The target is a band gap of 0.42 eV for CdTe (zinc blende), with a tolerance of 0.02 eV. The setting to be varied is the isotropic strain. All runs use PBE in the unnamed code. Runs are possible at -3, -2.5, -2, -1, -0.5, 0, +0.5, +1, +1.5, +2, +2.5 and +3 %, and at no other setting.

A first calculation at -2 % yields 0.77 eV. The result lies too high. A single run cannot tell us the direction. A second run at 0 % gives 0.59 eV.

A straight line through the last two runs reaches the target at about +1.89 %. The nearest available setting is +2 %. It gives 0.42 eV. That value falls within the tolerance, and the search stops here.